## Screening crystals of space group I-4m2 by band gap

The task: among 12 crystals of space group I-4m2, find one with a band gap of 1.9 eV, within 0.2 eV. Each candidate is calculated in turn with optB88-vdW in SIESTA 5.4.2.

The volume per atom of every candidate is known from earlier calculations. Here they are.

\begin{tabular}{lr}
\hline
candidate & volume per atom (Å³) \\
\hline
TiSnO4 & 13.272 \\
ZrHfSiGeO8 & 11.554 \\
Zn2HgSe2S & 23.781 \\
Ga2InN3 & 13.288 \\
Cd3Se2S & 28.405 \\
ZrHfSi2O8 & 11.060 \\
Sc2GeTe4 & 29.773 \\
In2CuAsTe2 & 30.968 \\
SnSb & 30.267 \\
Sc2SnTe4 & 31.757 \\
GaSn & 25.033 \\
PbBi2Te4 & 37.614 \\
\hline
\end{tabular}

A rule from earlier results applies to crystals of space group I-4m2. Those with a larger volume per atom mostly have a smaller band gap. So the volume per atom guides the choice.

For GaSn, the first candidate, the calculation gives 0.0 eV.

The value is below the target. Next is Ga2InN3, with a smaller volume per atom of 13.288 Å³. It gives 0.5 eV.

That is too low. So a crystal with a smaller volume per atom comes next: ZrHfSi2O8, whose volume per atom is 11.060 Å³. It gives 4.6 eV.

The linear estimate is a volume per atom of about 12.527 Å³. Nearest among the rest is TiSnO4, with 13.272 Å³. Its result is 2.2 eV.

Summary of the search: four runs in total, and no crystal found. Judging by the results and the guiding rule, the wanted volume per atom lies between 13.272 Å³ and 13.288 Å³. No untried candidate has a value in this interval. Nearest was TiSnO4, with 2.2 eV.